### Finding the strain along a shortest lattice vector under uniaxial stress that gives InS (single layer) a chosen minimum direct gap

This section searches for the strain along a shortest lattice vector under uniaxial stress that gives InS (single layer) a minimum direct gap of 2.060 eV, within 0.020 eV, using AM05 in Quantum ESPRESSO 7.5. Calculations are available only at the following settings: -2.4, -1.2, 0, +1.2 and +2.4 %.

Our first setting is +2.4 %. The result is 1.836 eV. The first run used the setting at one end of the available range, and its result was too low. That leaves only the settings on one side, so the workflow moves on to +1.2 %, which gives 1.915 eV. A linear estimate based on the last two runs points to about -1.0 %. At -1.2 %, the closest setting available, we obtain 2.068 eV. This meets the target within the tolerance, and the search is complete after three runs.